Dependence of the mean nearest-neighbour distance of AlAu2Sn (P-6m2) on strain along [0001] under uniaxial stress

Calculations with UPET 0.3.1 at the PET-OMat-S level are used to find the strain along [0001] under uniaxial stress at which AlAu2Sn (P-6m2) has a mean nearest-neighbour distance of 2.7324 Å ± 0.0009 Å. No runs are provided outside the set -2.25, -1.5, -0.75 and 0 %.

Starting value: 2.7437 Å at 0 %. Value so far: too high. Physically, stretching a crystal usually moves its atoms apart. The search therefore moves to -0.75 %, with the result 2.7384 Å. From the last two points, a straight line predicts the target at about -1.60 %. Running at -1.5 %, the nearest available value, gives 2.7327 Å. This is within the tolerance, and the search ends.